This search looked for the share of W replaced by Mo at which W2SeS3 (single layer) had an ionisation energy of 5.581 eV, within 0.010 eV. All runs used PBE in VASP. The calculations started from crystal structures that had been relaxed with LDA. Calculations were possible only at 0, 25, 50, 75 and 100 %, so the search was restricted to these settings.

A first run was made at 0 %. It gave 5.469 eV.

The opening run sat at one end of the range of settings, and its result was too low. That left settings on one side only, and the run at 25 % that followed gave 5.531 eV.

A linear estimate from the last two runs put the target at about 45 %, so we ran at 50 %, the closest setting available. It gave 5.586 eV.

This was within the tolerance, and the search ended there.